# Formation energy of crystals that contain molybdenum: search for a set value

Target: a formation energy of -0.9618 eV/atom within 0.0600 eV/atom. Candidates: 13 crystals that contain molybdenum. Calculations: PBEsol, VASP, one at a time. Known in advance, the mean atomic mass of every candidate:

| candidate | structure | mean atomic mass (u) |
|---|---|---|
| MoO2 | I4_1/amd | 42.6 |
| MoPO5 | P4/n | 29.6 |
| Ta3MoSi2 | Fmm2 | 115.8 |
| Mg2MoN2F | P-6m2 | 31.9 |
| NbPt6Mo | P-6m2 | 169.9 |
| CrW2MoC4 | Pmm2 | 70.5 |
| Li2MoGeS6 | R3 | 37.5 |
| TiMoN | P3m1 | 52.6 |
| TaMo2N3 | R32 | 69.1 |
| MoSnO4 | Cmmm | 46.4 |
| TiMoH | Cm | 48.3 |
| KMoSO | R3m | 45.8 |
| Co3Pd3Mo2 | Pmmm | 86.0 |

Among crystals that contain molybdenum, a higher mean atomic mass has mostly gone with a higher formation energy in earlier results. The choice of candidate follows this trend.

For MoO2, the first candidate, the formation energy is -1.7313 eV/atom. Too low, so a crystal with a higher mean atomic mass is next: Co3Pd3Mo2, with mean atomic mass 86.0 u. It gives 0.1011 eV/atom. A straight line through the last two results puts the target at a mean atomic mass of about 60.8 u. Nearest among those left: TiMoN (52.6 u), which gives -0.9988 eV/atom. This crystal is the one sought, and the search ends.